## Finding the biaxial strain in the (0001) plane at which Ti2Mo2SiC3 (P6_3/mmc) reaches a target mean nearest-neighbour distance

This section determines which biaxial strain in the (0001) plane brings the mean nearest-neighbour distance of Ti2Mo2SiC3 (P6_3/mmc) to 2.193 Å within 0.001 Å, using PBE in VASP 6.6.1. Calculations are available only at -2.4, -1.6, -0.8 and 0 %.

A first calculation at -2.4 % yields 2.181 Å. It is known that stretching a crystal usually moves its atoms apart. Given a result that is too low, the search continued with -0.8 %, which gave 2.193 Å. The search ends at -0.8 % with a value of 2.193 Å, which lies within the tolerance.